Given 14 crystals of three elements, we look for one whose effective hole mass equals 0.64 mₑ within 0.05 mₑ, calculating candidates one by one with LDA (VWN) in FLEUR. All structures had been relaxed with PBEsol before these calculations were made. For each candidate, the minimum direct gap from earlier calculations is:

```
candidate	structure	minimum direct gap (eV)
In2AuCl3	P-3m1	1.13
AlBi3O6	R3	2.35
GaBiO3	P6_3/mmc	1.70
ScTaO4	P-4m2	2.90
SrIF	P4/nmm	4.15
LiBC	P6_3/mmc	1.32
LuYO3	P3m1	4.19
MgTiO3	R3m	3.12
ScInN2	R-3m	2.55
Zn2TeSe	P3m1	0.35
Al2SbAs	P-4m2	0.60
HfPtGe	half-Heusler	1.19
Al2GaP3	I-4m2	1.70
CsPbBr3	cubic perovskite	1.39
```

Among crystals of three elements, a larger minimum direct gap mostly goes with a larger effective hole mass, according to earlier results. The search uses this rule.

The first run concerns GaBiO3 and gives 1.26 mₑ.

The result exceeds the target. We therefore choose Zn2TeSe, whose minimum direct gap is smaller (0.35 eV), and obtain 0.18 mₑ.

A straight line through the last two results puts the target at a minimum direct gap of about 0.93 eV. Of the remaining candidates, In2AuCl3 comes nearest (1.13 eV). It gives 0.55 mₑ.

A linear estimate based on the last two runs points to a minimum direct gap of about 1.32 eV. LiBC, at 1.32 eV, is the nearest remaining choice and gives 0.62 mₑ.

This is the required crystal. The search took four runs.